## Selecting a crystal from crystals of two elements by its effective electron mass

Which of 13 crystals of two elements has an effective electron mass of 0.59 mₑ, to within 0.02 mₑ? To answer this, the effective electron mass is calculated candidate by candidate with r2SCAN+D4, using VASP.

Values of the band gap from earlier calculations are available for all candidates and are listed below.

| candidate | band gap (eV) |
|---|---|
| BP (zinc blende) | 1.42 |
| K2Se (antifluorite) | 2.56 |
| AlP (wurtzite) | 2.29 |
| TeBr2 (rutile) | 1.00 |
| GaN (wurtzite) | 2.37 |
| Rb2Se (antifluorite) | 2.22 |
| Si3N4 (I-43d) | 4.75 |
| MgO (rock salt) | 5.80 |
| GaAs (wurtzite) | 1.03 |
| Mg2C (antifluorite) | 1.11 |
| CdTe (zinc blende) | 1.20 |
| GaN (zinc blende) | 2.19 |
| Bi2Te3 (R-3m) | 0.74 |

In earlier results for crystals of two elements, those with a larger band gap have mostly shown a larger effective electron mass too, and the selection of candidates relies on this. We begin with GaN (zinc blende), and the calculation gives 0.18 mₑ. Because the last result is too low, we move to Si3N4, whose band gap of 4.75 eV is larger. The calculation yields 0.60 mₑ. This crystal thus meets the target within the tolerance, which concludes the search after two runs.